Target formation energy among crystals that contain molybdenum

Among 8 crystals that contain molybdenum, we look for one with a formation energy of -0.6793 eV/atom within 0.0700 eV/atom. The formation energy is calculated for one candidate at a time with r2SCAN in VASP 6.6.1.

For each candidate, the mean nearest-neighbour distance has been calculated before. These values are summarised in the table that follows.

| candidate | structure | mean nearest-neighbour distance (Å) |
|---|---|---|
| ReWMoO9 | P3m1 | 1.88 |
| Pt2Mo | I4/mmm | 2.74 |
| ZrTiMo2Si8 | Pm | 2.49 |
| Hf2NbMoO8 | C222 | 2.01 |
| TiMo2N3 | P-6m2 | 2.15 |
| WMoC2 | R-3m | 2.18 |
| ZrHfW2Mo2 | Imm2 | 2.83 |
| TaMoN2 | Pmm2 | 2.20 |

The choice of candidates is guided by earlier results for crystals that contain molybdenum. In these, the formation energy is mostly higher when the mean nearest-neighbour distance is larger. Candidate 1 is Hf2NbMoO8. Its formation energy is -3.1418 eV/atom. This result is too low, so the next candidate should have a larger mean nearest-neighbour distance. It is Pt2Mo, with a mean nearest-neighbour distance of 2.74 Å, and gives -0.2360 eV/atom. This result is too high, so the next candidate should have a smaller mean nearest-neighbour distance. It is ZrTiMo2Si8, with a mean nearest-neighbour distance of 2.49 Å, and gives -0.3339 eV/atom. The result is above the target. A smaller mean nearest-neighbour distance is chosen next: TaMoN2, with 2.20 Å, which gives -0.9013 eV/atom. The search ended without a match after four runs. Based on the results so far and the search rule, the sought crystal should have a mean nearest-neighbour distance between 2.20 Å and 2.49 Å. None of the untried candidates falls in this range. The closest result was that of TaMoN2, with -0.9013 eV/atom.